Matching a set elastic constant C44 within a group of crystals that contain hafnium

Calculations with SevenNet-0+D3(BJ) in SevenNet 0.13.0 search 13 crystals that contain hafnium for an elastic constant C44 of 60.92 GPa, within 3.00 GPa. One candidate is calculated at a time. Earlier calculations provide the formation energy of all candidates. They are collected in the table below.

```
candidate,structure,formation energy (eV/atom)
HfPdGe,half-Heusler,-0.7213
NaHf2BiO6,P4/mmm,-2.6944
ZrHf2SnS8,I-42m,-1.2971
HfZn2O4,spinel,-2.2341
HfCdO3,R3c,-2.6183
HfSi5N8,F-43m,-1.1112
ZrHfGe2O8,I-4,-2.6792
SrCaHf2O6,P4/mmm,-3.4260
ZrHfTiGeO8,I-4,-3.0056
Y4Zr3HfO14,R-3m,-3.5479
HfPtSnSe6,P3m1,-0.7156
Hf3Se2S4,P-3m1,-1.5870
HfSi6C7,R3m,-0.2692
```

The search was guided by earlier results for crystals that contain hafnium. In these, the elastic constant C44 is mostly lower where the formation energy is higher. First, ZrHf2SnS8 is tried. It gives an elastic constant C44 of 3.90 GPa. This lies below the target. A lower formation energy is needed. NaHf2BiO6 has -2.6944 eV/atom and gives 51.41 GPa. A straight line through the last two results puts the target at a formation energy of about -2.9741 eV/atom. Of the remaining candidates, ZrHfTiGeO8 comes nearest, with -3.0056 eV/atom. It gives 50.35 GPa. For ZrHfTiGeO8, the value went the wrong way. So the formation energy alone does not decide the result. The search goes on. As the result falls short of the target, we turned to a crystal with a lower formation energy, namely SrCaHf2O6 (-3.4260 eV/atom), which yields 62.27 GPa. The crystal meets the condition. The search took four runs.